Can one of 8 crystals of space group Imm2 that contain carbon reach a density of states near the Fermi level of 0.17 states/eV per atom? A match within 0.02 states/eV per atom counts. We test candidates one after another with PBEsol, run in GPAW 26.7.0.

Earlier calculations give the volume per atom of each candidate. The table lists them.

| candidate | volume per atom (Å³) |
|---|---|
| Si5C | 16.256 |
| Zr3Hf2SiCN3 | 13.213 |
| Hf2TiCN2 | 11.093 |
| Si5Ge3C2 | 16.024 |
| Si2GeSnC2 | 14.746 |
| TaWC2 | 10.784 |
| NbWC2 | 10.749 |
| HfTa3WC5 | 11.030 |

Among crystals of space group Imm2 that contain carbon, a larger volume per atom mostly goes with a lower density of states near the Fermi level, according to earlier results. The search uses this to pick the next candidate.

For HfTa3WC5, the first candidate, the density of states near the Fermi level is 0.33 states/eV per atom.

The result is above the target. We turn to a crystal with a larger volume per atom: Zr3Hf2SiCN3, at 13.213 Å³. Its result is 0.31 states/eV per atom.

That is too high. So the next crystal should have a larger volume per atom. We pick Si2GeSnC2, with 14.746 Å³. It gives 0.25 states/eV per atom.

Too high. Si5Ge3C2 has a larger volume per atom, namely 16.024 Å³, so it comes next. It gives 0.11 states/eV per atom.

The search ends here without a match. Going by the results so far and the rule behind the search, the wanted crystal should have a volume per atom between 14.746 Å³ and 16.024 Å³. None of the untried candidates falls in that range. The closest result came from Si5Ge3C2, at 0.11 states/eV per atom.